## Selecting one of the crystals that contain aluminium by its band gap

I am looking for a crystal among 11 crystals that contain aluminium whose band gap is 1.01 eV, give or take 0.03 eV. Each candidate is calculated separately with optB86b-vdW in VASP. I did not relax the structures in this step. They had been relaxed with HSE06 beforehand.

The mean atomic mass is already known for every candidate and is listed below.

```
candidate,mean atomic mass (u)
Zn2AlCuTe4 (I-4),91
AlAgTe2 (I-42d),98
AlAgO2 (R-3m),42
Al2Ag2TeSe3 (C2),79
AlGaAg2O4 (R-3m),47
Zn2AlCuTe4 (I-42m),91
Zn2AlCuTe4 (Ama2),91
AlCu2BS4 (I-4),37
AlAgTeSe (I2_12_12_1),85
AlAgSe2 (I-42d),73
Zn2AlCuTe4 (Aem2),91
```

Earlier results for crystals that contain aluminium show that those with a higher mean atomic mass mostly have a smaller band gap. This relation guides the choice among the candidates. Starting with AlGaAg2O4, I obtain a band gap of 1.11 eV. That is too high, so the next candidate should have a higher mean atomic mass. I chose AlAgSe2, whose mean atomic mass is 73 u. It gives 1.20 eV. This is against the rule of thumb: AlAgSe2 lies further from the target than before. Other factors besides mean atomic mass play a part, so I keep searching. Since the result is above the target, I picked a crystal with a higher mean atomic mass: AlAgTeSe, at 85 u. It gives 1.08 eV. Since the result is above the target, I picked a crystal with a higher mean atomic mass: Zn2AlCuTe4 (I-4), at 91 u. It gives 0.99 eV. This crystal meets the criterion, so I stopped after four runs.